Which of these 8 crystals of space group P3_121 reaches a minimum direct gap of 8.49 eV within 0.20 eV? Running them in turn with LDA in GPAW.

Volume per atom of the candidates, from earlier calculations:

| candidate | volume per atom (Å³) |
|---|---|
| HgTe | 28.589 |
| Se | 22.826 |
| GeO2 | 12.910 |
| TiO2 | 19.194 |
| Al2O3 | 11.889 |
| Ga2O3 | 13.066 |
| BeF2 | 10.173 |
| SiO2 | 12.241 |

Among crystals of space group P3_121, earlier results link a larger volume per atom to a smaller minimum direct gap in most cases. The choice follows this.

First calculation, Al2O3: 3.63 eV.

Under target, so smaller volume per atom next. Candidate BeF2, volume per atom 10.173 Å³. Result: 8.56 eV.

Result for BeF2 is 8.56 eV, close enough to 8.49 eV. Search ends after two runs.